**Change in volume per atom of point defects in crystals that contain arsenic: search for a target value**

Calculations with PBEsol in the unnamed plane-wave code were made, one candidate at a time, to find which of 14 point defects in crystals that contain arsenic had a change in volume per atom of 2.342 % within 0.100 %.

Each candidate's distance to the site's neighbours, known from previous calculations, is shown in the table below.

```
candidate    crystal structure                                                            defect  mean distance to neighbours (Å)
GaInAs2                    R3m                                        Sn-doped, cell of 28 atoms                           2.6849
Al2AsP                      Pm                                        Bi-doped, cell of 48 atoms                           2.6326
CdSnAs2                  I-42d                                                          12.5% In                           2.6688
Al4Ga4As5P3                 Pm                                        Cd-doped, cell of 32 atoms                           2.5334
Li5TiAs2N               P4/mmm                                        Zr-doped, cell of 36 atoms                           2.1244
AlGa3AsN3                 P3m1                                                           5.56% C                           1.9714
Al4Ga4As3P5                 Cm                                        Si-doped, cell of 32 atoms                           2.3965
NbSiAs                  P4/nmm                                        Pb-doped, cell of 24 atoms                           2.9113
Ga2AsP                  Pmn2_1                                        Si-doped, cell of 32 atoms                           2.3710
Ga5InBAs7                  R3m                                                             5% Be                           2.2665
InAs                     I-4m2  P-doped, −3% biaxial strain in the (001) plane, cell of 32 atoms                           2.5447
YAlAsP                    Pmm2                                                            10% Si                           2.3319
In7As4P3                    R3                                        Se-doped, cell of 28 atoms                           2.7331
ZrNi4As2              P4_2/mnm                                                          6.25% Al                           2.4839
```

The candidates were ordered using earlier results for point defects in crystals that contain arsenic: in those, a larger distance to the site's neighbours mostly meant a larger change in volume per atom. ZrNi4As2 with 6.25% Al came first and gave a change in volume per atom of 1.333 %. The value was below the target. A larger distance to the site's neighbours was needed, and CdSnAs2 with 12.5% In, at 2.6688 Å, gave 1.135 %. Against the rule of thumb, CdSnAs2 with 12.5% In took the result further from the target. The distance to the site's neighbours was clearly not the only factor, and the search continued. Since the value fell short of the target, Pb-doped NbSiAs, with its larger distance to the site's neighbours of 2.9113 Å, was taken next, giving 2.292 %. The crystal sought had been found, after three runs.